This section searches 12 crystals that contain carbon for a Debye temperature of 600.60 K within 10.00 K. Each candidate is calculated in turn with MACE-MPA-0 in MACE.

The table below collects the volume per atom of every candidate from earlier calculations.

```
candidate         volume per atom (Å³)
HfVCN (P4/mmm)                  10.771
ZrAl5C6 (C2/m)                  10.602
ZrTaPC (P4/mmm)                 14.486
Hf4TiC5 (Immm)                  12.190
Zr6C5 (C2/m)                    14.374
Ca4SeCI2 (C2/m)                 27.867
Y2C3N6 (C2/m)                   12.979
TiNb3SiC3 (P3m1)                12.403
BaCaC2O6 (R-3m)                 14.668
Hf2Nb3C5 (R-3m)                 11.802
TaVC2 (P4/mmm)                  10.196
Hf3CN2 (I4/mmm)                 11.823
```

The choice follows a trend from earlier results for crystals that contain carbon: where the volume per atom is larger, the Debye temperature is mostly lower.

The first candidate is ZrTaPC, and its Debye temperature comes out as 446.23 K.

We continue with TaVC2, whose volume per atom is smaller at 10.196 Å³, because the last result is too low. This yields 653.81 K.

The last two results, joined by a straight line, point to a volume per atom of about 11.296 Å³. Among the candidates left, Hf2Nb3C5 with 11.802 Å³ is nearest, and its result is 634.15 K.

The result is too high. A larger volume per atom points to Y2C3N6, with 12.979 Å³, and the calculation gives 494.46 K.

A straight line through the last two results puts the target at a volume per atom of about 12.085 Å³. Of the remaining candidates, Hf4TiC5 comes closest, with 12.190 Å³, and gives 598.90 K.

This crystal meets the target of 600.60 K, and the search stops.